Target: a volume per atom of 30.03 Å³ ± 0.03 Å³ for In2Bi3Sb (P-6m2), by adjusting the strain along [0001] under uniaxial stress. Calculations: PET-MAD-S 1.6, UPET. Only the settings -4.5, -3, -1.5 and 0 % are available for runs.

At 0 %, the calculation gives 30.19 Å³. The current result is too high, and stretching a crystal usually gives it more volume. The search therefore moves to -3 % and obtains 29.89 Å³. A linear estimate from the last two points puts the target near -1.6 %. We run at -1.5 %, the closest setting, and get 30.03 Å³. This matches the target of 30.03 Å³ within tolerance. The search stops after three runs.